We search 12 films that contain boron for a band gap of 0.83 eV, within 0.20 eV, calculating one candidate after another with PBEsol as implemented in VASP 6.6.1.

The mean nearest-neighbour distance of every candidate is already known from earlier calculations. The table below collects these values.

| candidate | crystal structure | film | mean nearest-neighbour distance (Å) |
|---|---|---|---|
| ScTaB2(100) | Pmn2_1 | 9.4 Å | 2.07 |
| BPC2(110) | P222_1 | 8.6 Å | 1.63 |
| HfTaB2(110) | P4/mmm | 7.0 Å | 2.30 |
| AlBAsN(11-20) | R3m | 9.8 Å | 1.74 |
| Al2B2SbAs3(010) | Cm | 9.3 Å | 2.19 |
| BN(11-20) | wurtzite | 5.1 Å | 1.46 |
| CoW2B2(100) | Immm | 9.5 Å | 2.05 |
| BSi2As(110) | I-42d | 9.0 Å | 2.06 |
| AlB2N3(11-20) | P3m1 | 4.1 Å | 1.54 |
| AlBAs2(11-20) | R3m | 9.2 Å | 2.15 |
| Ga2Fe5B3(001) | – | 7 Å, Ga at the surface | 2.03 |
| NaBF4(100) | Cmcm | 3.4 Å | 1.56 |

Earlier results for films that contain boron show that those with a larger mean nearest-neighbour distance mostly have a smaller band gap, which helps guide the choice here.

First up is ScTaB2(100), which gives 0.00 eV. The last result is too low, which points to a crystal with a smaller mean nearest-neighbour distance. For Ga2Fe5B3(001), with 2.03 Å, we get 0.00 eV. Since the result is below the target, the next candidate should have a smaller mean nearest-neighbour distance. We pick AlBAsN(11-20) (1.74 Å), which gives 0.64 eV. It therefore matches the target of 0.83 eV, and the search is complete.